We want the pressure at which the volume per atom of CuWO4 (P-1) comes to 11.04 Å³, give or take 0.04 Å³. Calculations with PET-OMat-S in UPET should tell us. Keep in mind that the calculations can only be done at 0, 1.5, 3 and 6 GPa.

Starting point: 0 GPa, which gives 11.82 Å³. So far the result is too high. We know that pressure lowers the volume per atom, so that points to 3 GPa as the next setting. It gives 11.36 Å³. The straight line through the two most recent runs hits the target around 5.1 GPa. At 6 GPa, the nearest available setting, we get 11.04 Å³. That result is within the tolerance, which wraps up the search after three runs.